The task is to find the biaxial strain in the (111) plane at which the volume per atom of MnTe (zinc blende) reaches 31.320 Å³, within 0.040 Å³. Each run is a PBEsol calculation in CP2K. The workflow accepts -1.5, -0.75, 0, +0.75 and +1.5 % as settings and no others.

The initial run is made at 0 % and gives 31.673 Å³.

The current value is too high. Since stretching a crystal usually gives it more volume, the next run uses −0.75 %, which gives 31.443 Å³.

The last two runs define a straight line that meets the target at about −1.15 %. The nearest possible setting, −1.5 %, yields 31.221 Å³.

Between −1.5 % and −0.75 % the result passes the target of 31.320 Å³, but both values stay outside the tolerance and no further setting is available. The best result is 31.221 Å³, at −1.5 %. A straight line through the two results reaches the target at about −1.17 %.